Which of the crystals of space group P2_1/c has the required band gap

Target: a band gap of 2.5 eV, within 0.2 eV. Candidates: 15 crystals of space group P2_1/c. Method: GLLB-SC in GPAW 26.7.0, one crystal per run. Structural relaxation was done separately, with r2SCAN, ahead of the calculations reported here.

The mean atomic mass is already known for every candidate and is listed below.

```
candidate,mean atomic mass (u)
ScOF,27
Ba2Sb2O5,66
TaNO,70
LiCO2,13
HfSnO4,60
LiBO2,12
K6Si2O7,27
BaSnS2,80
NbSbO4,46
ZrO2,41
GeSe2O6,36
HfO2,70
NaCO2,17
CaMgTe4,96
SnSiO4,35
```

For crystals of space group P2_1/c, previous results indicate that the band gap mostly falls as the mean atomic mass rises: a higher mean atomic mass tends to mean a smaller band gap. The choice of candidate follows this trend. The first candidate is Ba2Sb2O5, and its band gap comes out at 3.2 eV. Since the value is too high, the next choice is TaNO, whose mean atomic mass of 70 u is higher. It yields 3.6 eV. The rule of thumb failed for TaNO, whose result moved away from the target. Mean atomic mass is only part of the picture, and the search goes on. To bring the value down toward the target, we try a higher mean atomic mass. BaSnS2, at 80 u, gives 3.0 eV. The last two results, joined by a straight line, indicate a mean atomic mass of about 88 u. The next candidate is therefore CaMgTe4, whose mean atomic mass of 96 u is closest, and the calculation gives 2.4 eV. This is close enough to the target, and the search among the candidates ends here after four runs.